The aim is to find, among 11 crystals that contain zinc, a crystal whose band gap is 0.5 eV within 0.1 eV. We calculate one candidate after another, using PBEsol in Quantum ESPRESSO. For each candidate, the mean nearest-neighbour distance is available from previous calculations and is listed below.

| candidate | structure | mean nearest-neighbour distance (Å) |
|---|---|---|
| ZnCoAsBr | R3m | 2.31 |
| ZnAgRe2 | P4/mmm | 2.61 |
| Mg2ZnCdSe4 | Pm | 2.51 |
| ZnGeAsP | P-4 | 2.37 |
| ZnSiP2 | P-4m2 | 2.29 |
| Zn4SO3 | Pm-3m | 2.24 |
| ZnCd3Se4 | Cm | 2.54 |
| LaZnNi | P-62m | 2.72 |
| Zn2Cd | P6/mmm | 2.66 |
| Mg2ZnCdO4 | R-3m | 2.15 |
| Zn3Cd5Se7S | R3m | 2.52 |

Within crystals that contain zinc, earlier results show the mean nearest-neighbour distances and band gaps mostly moving in opposite directions, with a larger mean nearest-neighbour distance usually meaning a smaller band gap. This is what guides our choice.

The first candidate is LaZnNi, and its band gap comes out as 0.0 eV.

Since this falls short, the next candidate should have a smaller mean nearest-neighbour distance. We take ZnCd3Se4, with 2.54 Å, and get 0.6 eV.

So ZnCd3Se4 is the crystal we were looking for, with 0.6 eV, found after two runs.